For RbBr (CsCl type), I'm looking for the shear strain between [001] and [110] that gives a maximum zone-centre phonon frequency without LO shift of 107.2 cm⁻¹ ± 1.0 cm⁻¹, using LDA in VASP 6.6.1. For this check, the available settings are 0, +2.25, +4.5 and +6.75 %, so the answer has to come from one of those.

Starting point 0 %, result 88.8 cm⁻¹.

The value from the first run is too low, and that run used the end setting of the range. So the only settings worth trying are on the opposite side. With +2.25 % the result is 95.5 cm⁻¹.

A straight line through the last two runs reaches the target at about +6.2 %. The nearest available setting is +6.75 %, which gives 110.1 cm⁻¹.

The target lies between the results at +2.25 % and +6.75 %, so next is +4.5 %, between them. It gives 102.7 cm⁻¹.

Neither +4.5 % nor +6.75 % gets within the tolerance, although the target of 107.2 cm⁻¹ lies between their results and the two settings are neighbours. Closest result: 110.1 cm⁻¹, from +6.75 %. By linear interpolation the target corresponds to about +5.9 %.